**Tuning the volume per atom of WO3 (P2_1/c) by biaxial strain in the (100) plane**

For WO3 (P2_1/c) I look for the biaxial strain in the (100) plane that brings the volume per atom to 13.721 Å³ within 0.050 Å³. The runs are PBEsol calculations done in VASP. The available settings are limited to -2.4, -1.2, 0, +1.2 and +2.4 %. No other settings can be run.

The first run, at -2.4 %, gives 13.227 Å³. The value so far is too low. Since stretching a crystal usually gives it more volume, I move to 0 %, which gives 13.746 Å³. This meets the target of 13.721 Å³ within the tolerance, so no further run is needed. If I interpolate between the runs, exactly 13.721 Å³ falls at roughly -0.12 %.